## Searching over biaxial strain in the (10-10) plane for a target band gap in InCuO2 (R-3m)

Our question: at what biaxial strain in the (10-10) plane does the band gap of InCuO2 (R-3m) reach 0.446 eV, within 0.009 eV? We answer it with PBEsol calculations in VASP. Runs are possible at -1, -0.5, 0, +0.5 and +1 %, and at no other setting.

Our starting point is 0 %. There the value is 0.358 eV. We are too low, and one point says nothing about the slope. Next we run at +1 %, and get 0.264 eV. Fit a straight line to the last two points. The target falls at roughly −0.94 %. So we run at −1 %, the nearest setting. We get 0.441 eV. This is within the tolerance, and the search ends. In total we made three runs.